For NbC (rock salt), we seek the biaxial strain in the (001) plane at which the Fermi velocity equals 7.880 ×10⁵ m/s within 0.020 ×10⁵ m/s, using PBE calculations in CP2K 2026.2. For reference, the available settings are -0.8, 0, +0.8 and +1.6 %, and no others.

The first run, at 0 %, gives 8.030 ×10⁵ m/s. With the value too high and only one point so far, we add a run at +0.8 %, which gives 7.925 ×10⁵ m/s. Since the change was in the right direction but too small, we continue to +1.6 %, which yields 7.817 ×10⁵ m/s. The search stops here with no setting found. The target of 7.880 ×10⁵ m/s falls between the results for the neighbouring settings +0.8 % and +1.6 %, but both miss the tolerance. The closest result is 7.925 ×10⁵ m/s, for +0.8 %. Between them, a straight line reaches the target at about +1.13 %.

The table below lists every run described above, in the order in which they were made.

| strain (%) | mean Fermi velocity (×10⁵ m/s) |
|---|---|
| 0 | 8.030 |
| 0.8 | 7.925 |
| 1.6 | 7.817 |